The target is a formation energy of -0.68 eV/atom, within 0.09 eV/atom. The candidates are 13 crystals that contain tantalum. They are calculated one after the other with PBE in CP2K 2026.2.

Earlier calculations give the volume per atom for each candidate. The values are listed below.

| candidate | volume per atom (Å³) |
|---|---|
| TaWMo2 (Heusler) | 16.29 |
| TiTaCuRu (F-43m) | 15.21 |
| TaWMo2P4 (P-6m2) | 18.30 |
| SrCaTa2O6 (Amm2) | 12.49 |
| TaNb3AsP3 (Cm) | 16.42 |
| TaSO (Cmmm) | 15.39 |
| TaNbMo2 (Pmmm) | 16.93 |
| TiTa2NbRu4 (Cmmm) | 15.70 |
| TaW6Mo (P2/m) | 16.22 |
| CaTaNb2O6 (Amm2) | 12.82 |
| TaAlPb2O6 (P4/mmm) | 12.55 |
| Ta6GeSn (Pm-3) | 18.13 |
| Ta3NbN4 (Pmm2) | 10.84 |

The choice is guided by earlier results. For crystals that contain tantalum, a larger volume per atom mostly means a higher formation energy. First comes TaAlPb2O6. The calculated formation energy is -2.24 eV/atom. The result is below the target, so we pick a crystal with a larger volume per atom. This is TaNb3AsP3, with 16.42 Å³. It yields -0.92 eV/atom. A straight line through the two latest results hits the target at a volume per atom of roughly 17.12 Å³. The best match left is TaNbMo2 with 16.93 Å³. Its value is -0.09 eV/atom. The range from 16.42 Å³ to 16.93 Å³ is where the wanted volume per atom should lie. That range follows from the results so far and the rule that guided the search. It contains no untried candidate. The closest result was -0.92 eV/atom, for TaNb3AsP3. The search ends here without a match.